**Searching among crystals that contain manganese for a given mean nearest-neighbour distance**

Among 12 crystals that contain manganese, we look for one with a mean nearest-neighbour distance of 2.683 Å, within 0.040 Å. The mean nearest-neighbour distance is calculated with r2SCAN in the unnamed code for one candidate after another. The table below lists the mean atomic mass of each candidate, which is already known.

```
candidate      structure  mean atomic mass (u)
Li2MnFeAs2O8      Pmc2_1                 28.75
MnHO2             Pmn2_1                 21.99
MnPd3         Cu3Au type                 93.55
MnSn              P6/mmm                 86.82
ScTaMnCo            P4mm                 84.94
MnCo5Pt2          I4/mmm                 92.47
Li2MnN2            P-3m1                 19.37
Rb2MnS2             Ibam                 58.00
MnNi2Sb          Heusler                 73.52
MnRh2Ge          Heusler                 83.35
TaMn2           P6_3/mmc                 96.94
MnFe2Pt5          I4/mmm                142.75
```

A useful guide comes from earlier results for crystals that contain manganese. Those with a higher mean atomic mass mostly have a larger mean nearest-neighbour distance, so we pick candidates with this in mind. First we calculate Li2MnN2 and find 1.944 Å. We fall short of the target, so the next candidate is MnNi2Sb, with a higher mean atomic mass of 73.52 u. Its result is 2.611 Å. The last two results, joined by a straight line, reach the target at a mean atomic mass of roughly 79.37 u. MnRh2Ge, with 83.35 u, is the nearest candidate left, and its result is 2.614 Å. The result is below the target. We therefore try MnSn, with a higher mean atomic mass of 86.82 u, and obtain 2.709 Å. The result for MnSn, 2.709 Å, meets the target. Four runs were needed in all.